Using FLEUR with WC, candidates among 14 crystals that contain zinc are calculated one by one until one has a minimum direct gap of 1.926 eV, within 0.070 eV. All calculations start from structures relaxed with PBE.

Listed below is the mean atomic mass of every candidate, known in advance.

```
candidate	mean atomic mass (u)
Mg3ZnO4 (Pm-3m)	25.29
Zn2TeSe (P-4m2)	84.33
ZnO (rock salt)	40.69
Mg8ZnCdO10 (R-3m)	26.61
MgZnO2 (P3m1)	30.42
MgZnO2 (P-4m2)	30.42
MgZn2Se3 (P3m1)	65.33
ZnO (wurtzite)	40.69
ZnCdSeS (Pmm2)	72.21
Zn2SeS (P-4m2)	60.45
ZnSnN2 (R-3m)	53.03
ZnTe (P6_422)	96.49
MgZnCdO3 (Imm2)	41.68
ZnBeTeSe (P3m1)	70.24
```

Earlier results for crystals that contain zinc show that those with a higher mean atomic mass mostly have a smaller minimum direct gap. This guides the choice. Starting with ZnSnN2, the minimum direct gap comes out at 0.583 eV. The result lies below the target. The next candidate therefore has a lower mean atomic mass: Mg3ZnO4, at 25.29 u, which gives 3.104 eV. Since the value is too high, a crystal with a higher mean atomic mass is chosen next. This is ZnO (rock salt), with 40.69 u, and it gives 1.942 eV. Match found. The search ends with this crystal.